We asked at which shear strain between [110] and [001] the minimum direct gap of SiGe (zinc blende) reaches 1.62 eV, to within 0.01 eV, and answered this with PBE calculations in FLEUR. We did not relax the structures again. They had already been relaxed with PBEsol. The setting can take only the values 0, +1.12, +2.25 and +3.38 %, and no other values were available for the calculations.

We started at 0 %, which gives 1.69 eV. Because the first run was made at an extreme setting and its value came out too high, the search can move in one direction only. With +2.25 %, the result is 1.53 eV. Fitting a straight line to the last two points gives an estimate of about +1.0 %. The next run is at the nearest available setting, +1.12 %, and gives 1.62 eV. This is within the tolerance, so the search is complete.

The table below lists all runs described above, in the order in which they were carried out.

<table>
<tr><th>strain (%)</th><th>minimum direct gap (eV)</th></tr>
<tr><td>0</td><td>1.69</td></tr>
<tr><td>2.25</td><td>1.53</td></tr>
<tr><td>1.12</td><td>1.62</td></tr>
</table>